## Adjustment of biaxial strain in the (001) plane to set the band gap of AlGa2As2P (C2)

The biaxial strain in the (001) plane at which AlGa2As2P (C2) has a band gap of 1.032 eV (tolerance 0.010 eV) is determined from a series of PBEsol calculations with Quantum ESPRESSO. Calculations are available only at 0, +0.75, +1.5 and +2.25 %.

Run 1: 0 %, result 1.216 eV. Run 1 was placed at a boundary setting and returned a value above the target. All remaining candidates lie on one side of it. The next run, at +0.75 %, returned 1.124 eV. A straight line through the last two runs reaches the target at about +1.50 %. The nearest available setting is +1.5 %, which gives 1.027 eV. This meets the target within the tolerance. No further runs were made.